The goal is a mean nearest-neighbour distance of 2.9194 Å for Mg3Sb2 (P-3m1), with a tolerance of 0.0040 Å, and the setting we vary is the share of Sb replaced by Bi. Each run is a PET-OMAD-S calculation in UPET 0.3.1. The set of possible runs is limited to 0, 25, 50, 75 and 100 %.

Starting at 100 %, the result is 2.9571 Å. So the opening run was at the edge of the range, and it gave too high a value. There is no room to go further out, which means every remaining candidate is on one side. We take 50 % next and get 2.8963 Å. Using a straight line through the two latest runs, we'd expect the target at about 69 %. We run the nearest setting, 75 %, and get 2.9188 Å. This result is within the tolerance, which ends the search.